Among 12 crystals with the half-Heusler structure, we look for one with a lattice parameter a of 6.2432 Å within 0.0500 Å. The lattice parameter a is calculated for one candidate at a time with PBEsol in VASP. Below, each candidate is listed with its known mean atomic mass.

```json
[
  {"candidate": "HoNiSb", "mean atomic mass (u)": 115.1},
  {"candidate": "BaICl", "mean atomic mass (u)": 99.9},
  {"candidate": "VFeSi", "mean atomic mass (u)": 45.0},
  {"candidate": "GdNiSb", "mean atomic mass (u)": 112.6},
  {"candidate": "TiMoSi", "mean atomic mass (u)": 57.3},
  {"candidate": "CuSiC", "mean atomic mass (u)": 34.5},
  {"candidate": "ZnPtSi", "mean atomic mass (u)": 96.2},
  {"candidate": "ZnGaSb", "mean atomic mass (u)": 85.6},
  {"candidate": "NaZnN", "mean atomic mass (u)": 34.1},
  {"candidate": "VFeP", "mean atomic mass (u)": 45.9},
  {"candidate": "AlGaC", "mean atomic mass (u)": 36.2},
  {"candidate": "ScAuSn", "mean atomic mass (u)": 120.2}
]
```

Among crystals with the half-Heusler structure, a higher mean atomic mass mostly goes with a larger lattice parameter a. This is known from earlier results. We use it to choose the next candidate.

The first calculation, for VFeSi, gives 5.3902 Å.

The value lies below the target. The next choice is ZnPtSi, with a higher mean atomic mass of 96.2 u. It gives 5.7900 Å.

The result is below the target. A higher mean atomic mass is chosen next: HoNiSb, with 115.1 u, which gives 6.2699 Å.

This value is within the tolerance. The search ends with this crystal, after three runs.